Let us find, among 15 crystals that contain sulfur, one whose bulk modulus is 93.00 GPa within 5.00 GPa. We calculate the candidates one by one with LDA in CP2K.

Here is the volume per atom of each candidate, taken from earlier calculations.

| candidate | structure | volume per atom (Å³) |
|---|---|---|
| ZnCdSeS | R3m | 22.9 |
| Ga3InS4 | P3m1 | 21.7 |
| Cd2SeS | R-3m | 20.7 |
| NiS | rock salt | 12.2 |
| Ge2TeS | R-3m | 21.8 |
| Cd4Te2SeS | Pm | 29.6 |
| Zn2CdSeS2 | I-4m2 | 21.5 |
| GeS2 | Pa-3 | 17.2 |
| Zn5Te2S3 | R3m | 22.0 |
| ZrSiS | P4/nmm | 16.2 |
| Ga2SeS | P-3m1 | 22.2 |
| GaInS2 | P4/mmm | 19.3 |
| ZrSnSe2S2 | P2/m | 23.0 |
| Na3PS4 | I-43m | 19.7 |
| CdS | zinc blende | 24.4 |

Among crystals that contain sulfur, a larger volume per atom has mostly gone with a lower bulk modulus in earlier results, which tells us where to look.

We start with ZrSiS, which gives 149.74 GPa.

That's above the target. Next is Ge2TeS, whose volume per atom is larger at 21.8 Å³, and it gives 65.62 GPa.

A linear estimate from the last two results suggests a volume per atom of roughly 20.0 Å³. We take Na3PS4, whose volume per atom of 19.7 Å³ is nearest, and get 32.56 GPa.

The value for Na3PS4 went the wrong way. This shows that the volume per atom is only a rough guide. Being below the target, the result points to a smaller volume per atom. For GeS2 (volume per atom 17.2 Å³), the calculation gave 89.53 GPa.

This crystal fits the target, and the search is done.